Which of 12 crystals of space group P4/mmm has a volume per atom of 11.43 Å³, within 0.20 Å³? To find out, we calculate the volume per atom with r2SCAN in VASP 6.6.1, one candidate at a time.

We do not need to calculate the mean atomic mass, because it is already known for all candidates, and the table lists it.

| candidate | mean atomic mass (u) |
|---|---|
| LuPb2AsO6 | 76.03 |
| CaMg2BiN | 62.34 |
| WGeO4 | 53.41 |
| TiTaNbAl5 | 57.08 |
| CdCu | 87.98 |
| ZrHf2TiC2N2 | 68.51 |
| LaAl2SbO6 | 41.06 |
| TaHO2 | 53.49 |
| CsLiNb2O6 | 42.17 |
| NiPtSi4 | 61.02 |
| KScSn2O6 | 41.75 |
| CoPtSi4 | 61.06 |

Earlier results for crystals of space group P4/mmm show that those with a higher mean atomic mass mostly have a larger volume per atom. We used this to guide our choice of candidates. We begin the search with TaHO2 and obtain a volume per atom of 14.06 Å³. This is too high, so we next take a crystal with a lower mean atomic mass: LaAl2SbO6, whose mean atomic mass is 41.06 u. It gives 10.57 Å³. A linear estimate from the last two results points to a mean atomic mass of roughly 44.12 u. Among the crystals not yet calculated, CsLiNb2O6 is nearest at 42.17 u, and we obtain 13.07 Å³. We need to bring the value down, so the next crystal should have a lower mean atomic mass. We pick KScSn2O6 (41.75 u) and get 12.79 Å³. In all, four runs were made. Read together with the rule behind the search, their results put the mean atomic mass of the wanted crystal between 41.06 u and 41.75 u. No remaining candidate has a mean atomic mass in that range, so the search ends without a result. The closest was LaAl2SbO6, at 10.57 Å³.